The aim here is a minimum direct gap of 2.04 eV for LiO (P6_3/mmc), to within 0.01 eV, by adjusting the biaxial strain in the (0001) plane. Each trial is a calculation with PBEsol in CP2K 2026.2. Only the following settings can be computed: -1.5, -0.75, 0, +0.75 and +1.5 %.

The search opens at +0.75 %, with a result of 2.01 eV. The value is below the target, but from one run we cannot yet tell which way the setting should change. A second run at −0.75 % gives 1.96 eV. A linear estimate from the last two runs puts the target near +1.65 %. The nearest setting we can use is +1.5 %, and it yields 2.04 eV. This is close enough to the target of 2.04 eV, so the search stops after three runs.